Finding the biaxial strain in the (001) plane that sets the maximum zone-centre phonon frequency without LO shift of LuBi2ClO4 (P4/mmm)

At which biaxial strain in the (001) plane does the maximum zone-centre phonon frequency without LO shift of LuBi2ClO4 (P4/mmm) reach 544 cm⁻¹, within 1 cm⁻¹? Calculations with PBE in VASP answer this. Only the values -1.5, -1, -0.5 and 0 % can be sampled in the calculations.

A first run at -0.5 % yields 540 cm⁻¹.

The value is too low. With one run, the direction is not yet known. A second run at -1 % gives 545 cm⁻¹. The target is reached at -1 %, where the value is 545 cm⁻¹. This took two runs.